**Finding a crystal with a set substitution energy among aluminium-doped crystals**

To find the crystal among 9 aluminium-doped crystals whose substitution energy is 0.9 eV, within 0.1 eV, the candidates were calculated one by one with the unnamed code at the HSE06 level.

The table below gives the change in volume per atom for each candidate, taken from earlier calculations.

```
candidate    crystal structure                      defect  change in volume (%)
TiTa2Si2                P4/mbm  Al-doped, cell of 30 atoms                 0.628
Ti4Co7Ge6                Im-3m  Al-doped, cell of 34 atoms                -0.014
HfPbO3                     R3c  Al-doped, cell of 30 atoms                -5.590
Ba3Zn2Au2P4              P-3m1  Al-doped, cell of 44 atoms                 0.071
Nb5Si3                P6_3/mcm  Al-doped, cell of 32 atoms                 0.682
Mo3Sn                    Pm-3n  Al-doped, cell of 32 atoms                -1.056
PtSn2                 fluorite  Al-doped, cell of 24 atoms                -1.946
Mg2Ga3Ru                  R-3m  Al-doped, cell of 24 atoms                -0.029
Cd2SnO4                   Pbam  Al-doped, cell of 28 atoms                -2.595
```

Earlier results for aluminium-doped crystals show that those with a larger change in volume per atom mostly also have a higher substitution energy, and this trend was used to guide the choice of candidates.

The search begins with Al-doped Mo3Sn, for which the calculation gives -1.3 eV. This is too low, so the next candidate should have a larger change in volume per atom: Al-doped Nb5Si3, with a change in volume per atom of 0.682 %, which gives 1.0 eV. As this falls within the allowed deviation from 0.9 eV, this crystal is the one that was sought, and the search stopped here.